**Step by step: choosing the share of Hf replaced by Zr for a wanted band gap in HfS2 (R-3m)**

Here we want to know what share of Hf replaced by Zr brings the band gap of HfS2 (R-3m) to 0.687 eV, within a tolerance of 0.004 eV. Each step is a calculation with rev-vdW-DF2 using VASP. Before you choose, check which settings are available. The calculations exist only for 0, 25, 50, 75 and 100 %.

Starting at 0 %, the result is 0.855 eV.

At this point the search has one direction open: the first run used an end setting and its value was too high. So 50 % is next, and it gives 0.737 eV.

From the last two runs, a linear estimate puts the target at roughly 71 %. We take 75 %, the nearest available setting, and obtain 0.699 eV.

Since the last step helped but did not go far enough, we continue to 100 %, which yields 0.689 eV.

Here the result matches the target of 0.687 eV within the tolerance, and the search ends.